Which of 11 crystals of space group R-3m has a mean nearest-neighbour distance of 2.69 Å, within 0.05 Å? The mean nearest-neighbour distance is calculated for one candidate at a time with LDA in CP2K. The candidates are listed below together with their mean atomic mass, which does not need to be calculated.

```
candidate	mean atomic mass (u)
Ti2CO	30.94
GeSb2Te2Se2	104.18
InPb	161.01
AlCuO2	30.63
SiC	20.05
B4PN3	14.53
Ge2SeS	64.07
RbBiS2	89.64
B6P	13.69
Ni3Pb2S2	93.51
Hg6As3P	145.93
```

Previous results for crystals of space group R-3m point to a common trend, in which candidates with a higher mean atomic mass mostly have a larger mean nearest-neighbour distance. This trend is used to pick the next candidate. For the first candidate, AlCuO2, the calculation gives 1.86 Å. The result is below the target. The search therefore moves to a crystal with a higher mean atomic mass, GeSb2Te2Se2 (104.18 u), which gives 2.88 Å. By a straight line through the two latest results, the target lies near a mean atomic mass of 90.48 u. So next is RbBiS2, at 89.64 u: 2.93 Å. The result for RbBiS2 moved away from the target, against the rule of thumb, so the mean atomic mass is not all that decides the outcome. The search continues. To bring the value down, the next candidate should have a lower mean atomic mass. The choice is Ge2SeS, at 64.07 u, which gives 2.68 Å. The search is complete after four runs, because this crystal matches the target within the tolerance.